## On finding a specified effective hole mass among crystals that contain aluminium

Among 9 crystals that contain aluminium, we seek a crystal whose effective hole mass equals 2.807 mₑ to within 0.060 mₑ. Candidates are calculated one after the other with PBEsol, using the unnamed code.

Earlier calculations provide the minimum direct gap for all candidates. These values are collected below.

```json
[
  {"candidate": "LaAl2AsO6 (R32)", "minimum direct gap (eV)": 1.20},
  {"candidate": "Sc2AlGaO6 (P-6m2)", "minimum direct gap (eV)": 3.37},
  {"candidate": "Ta3Al3N8 (Pm)", "minimum direct gap (eV)": 1.97},
  {"candidate": "Al5Sb3P2 (R3m)", "minimum direct gap (eV)": 0.31},
  {"candidate": "Al2GaInSb4 (P-4m2)", "minimum direct gap (eV)": 0.46},
  {"candidate": "Al2CuAgS4 (I-4)", "minimum direct gap (eV)": 1.63},
  {"candidate": "Al2InAsP2 (Cm)", "minimum direct gap (eV)": 1.59},
  {"candidate": "Al2GeSe (I-42d)", "minimum direct gap (eV)": 1.30},
  {"candidate": "Sc3AlInN5 (R3m)", "minimum direct gap (eV)": 1.60}
]
```

For crystals that contain aluminium, previous calculations indicate that the effective hole mass is mostly larger where the minimum direct gap is larger. The candidates are selected on this basis.

Starting with LaAl2AsO6, one obtains 1.752 mₑ.

Too low a result calls for a larger minimum direct gap. The candidate Ta3Al3N8, at 1.97 eV, gives 2.842 mₑ.

This crystal is therefore the one sought, and the search ends.